# Looking for the right shear modulus among crystals of space group P4/mmm that contain oxygen

Among 16 crystals of space group P4/mmm that contain oxygen, the aim is one with a shear modulus of 95 GPa, give or take 4 GPa. The shear modulus is calculated with PBEsol in VASP 6.6.1 for one candidate after another. Each candidate's formation energy has been calculated before, and the values are listed below.

```
candidate  formation energy (eV/atom)
Rb2Sn2O5                      -1.5515
BaNaZr2O6                     -2.9267
WTeO6                         -1.4916
BaZrAl2O6                     -2.9962
Rb2Hf2O5                      -2.8470
Ba2HfTiO6                     -3.3449
NaInO                         -0.9559
KLaHf2O6                      -3.4023
SrNiO2                        -1.8551
TiSnPb2O6                     -1.9234
ZrPbSeO2                      -1.8963
La2AlGaO6                     -3.1014
Zr2CO                         -1.8377
RbHf2AlO6                     -2.9889
ZnCdO2                        -1.1200
FeCoO2                        -0.7530
```

Previous results offer a hint for crystals of space group P4/mmm that contain oxygen: where the formation energy is higher, the shear modulus is mostly lower. The first candidate is ZrPbSeO2, and its shear modulus comes out as 53 GPa. To bring the value up, a crystal with a lower formation energy is chosen: Rb2Hf2O5, at -2.8470 eV/atom. It gives 45 GPa. Here Rb2Hf2O5 goes the wrong way, which shows that formation energy is not the whole story. The search continues. Since the value is below the target, KLaHf2O6 follows, its formation energy of -3.4023 eV/atom being lower. It returns 98 GPa. This crystal fits, and the search ends here.